We want the strain along [100] under uniaxial stress at which TaRu (P4/mmm) has a Fermi velocity of 4.590 ×10⁵ m/s, give or take 0.030 ×10⁵ m/s, and find it with PBE in VASP. The set of possible runs is fixed: 0, +1.2, +2.4 and +3.6 %.

We start at 0 %, which gives 4.788 ×10⁵ m/s. The first run used the setting at one end of the range, and its value came out too high. That leaves only the settings on one side, so +1.2 % is tried next. It gives 4.678 ×10⁵ m/s. Drawing a straight line through the last two results puts the target at roughly +2.2 %. We therefore run at +2.4 %, the closest setting available, and get 4.541 ×10⁵ m/s. The target of 4.590 ×10⁵ m/s sits between the values for the adjacent settings +1.2 % and +2.4 %, and neither lies within the tolerance. The search therefore stops with no setting found. The best of the two is +2.4 %, at 4.541 ×10⁵ m/s, and linear interpolation suggests the target would be reached at about +2.0 %.